The task is to find the pressure at which AgCl (rock salt) has a mean nearest-neighbour distance of 2.712 Å, to within 0.003 Å. Each run uses r2SCAN in VASP. Runs can only be done at 0, 1, 2 and 4 GPa. Nothing in between is available.

At 0 GPa, the first calculation yields 2.771 Å. The value so far is too high. Since pressure usually brings the atoms closer together, the next run moves to 2 GPa, which gives 2.738 Å.

The linear estimate from the last two runs puts the target near 3.6 GPa. We run at 4 GPa, the closest setting, and obtain 2.711 Å. That is close enough to the target of 2.712 Å, so the search stops here after three runs.

The table lists all runs described above, in the order in which they were made.

```
pressure (GPa)  mean nearest-neighbour distance (Å)
0                                             2.771
2                                             2.738
4                                             2.711
```